The following question is considered: which of 12 point defects in crystals that contain selenium has a change in volume per atom of 1.020 %, within 0.200 %? The change in volume per atom is obtained with PBE+D3(BJ) in VASP, one candidate after another.

Values of the distance to the site's neighbours are available from earlier calculations for all candidates and are summarised in the following table.

```
candidate    crystal structure                                                                defect  mean distance to neighbours (Å)
WSeS                    P6_3mc                                            Br-doped, cell of 24 atoms                            2.634
WMoSe2S2                    Pm                                            As-doped, cell of 24 atoms                            2.521
GeSn3Se8                 P-3m1                                            Ga-doped, cell of 36 atoms                            2.619
NbMoSe2S2                 P3m1                                             W-doped, cell of 24 atoms                            2.479
W4Se5S3                   P3m1                                                                20% Cl                            2.588
ZrHf2Te3Se3                 Cm                                                              16.7% As                            2.650
Se                      P3_221                                                               5.56% P                            2.317
Sn2Te2SeS                 P3m1                                             I-doped, cell of 24 atoms                            3.102
ZrHfSe2S2                 P3m1    Cl-doped, +1% biaxial strain in the (0001) plane, cell of 24 atoms                            2.675
PtSe2                CdI2 type  As-doped, +1.6% biaxial strain in the (0001) plane, cell of 27 atoms                            2.525
HfSe2                CdI2 type   P-doped, −0.5% biaxial strain in the (0001) plane, cell of 27 atoms                            2.525
WMo3Se5S3                 P3m1                                            Sb-doped, cell of 36 atoms                            2.726
```

The selection makes use of the observation, from earlier results for point defects in crystals that contain selenium, that a larger distance to the site's neighbours is mostly accompanied by a larger change in volume per atom.

The calculation is first performed for Cl-doped ZrHfSe2S2, yielding a change in volume per atom of 0.429 %. To raise the result, a crystal with a larger distance to the site's neighbours is required, and Sb-doped WMo3Se5S3, with 2.726 Å, is selected. It gives 0.977 %. Since this value lies within the tolerance, the crystal is identified as the one that was sought, two runs having been made in all.